## Which of the crystals of space group P3m1 comes closest to a target volume per atom

Here the task is to pick, out of 11 crystals of space group P3m1, one whose volume per atom is 25.2 Å³, within 0.3 Å³. Each candidate is run separately with r2SCAN+D3(BJ) in VASP.

The mean atomic mass is already known for every candidate, as listed below.

| candidate | mean atomic mass (u) |
|---|---|
| Ta3MoSeS7 | 78.5 |
| TiW3SeS7 | 75.2 |
| ReMoTeSeS2 | 92.1 |
| Ga2Ag2TeSe3 | 90.0 |
| Y2Bi2AsCl | 117.7 |
| Al3B5Sb8 | 69.3 |
| NbW3Te4S4 | 106.9 |
| TiWTeS3 | 75.9 |
| ZrHfTeSe3 | 105.7 |
| NbRe3Se3S5 | 87.4 |
| Si2PbC3 | 49.9 |

Among crystals of space group P3m1, a higher mean atomic mass mostly goes with a larger volume per atom, at least in earlier results. That is a useful guide here.

First up is TiW3SeS7, which gives 18.5 Å³. Too low. Moving to a higher mean atomic mass, the next candidate is ZrHfTeSe3 at 105.7 u, giving 26.6 Å³. With the last result too high, ReMoTeSeS2 follows (mean atomic mass 92.1 u, which is lower), and it gives 19.8 Å³. So the search ends without a match. Going by the results so far and the rule that guided the search, the crystal we want should have a mean atomic mass between 92.1 u and 105.7 u, but none of the untried candidates lies in that window. The closest I got was ZrHfTeSe3, at 26.6 Å³.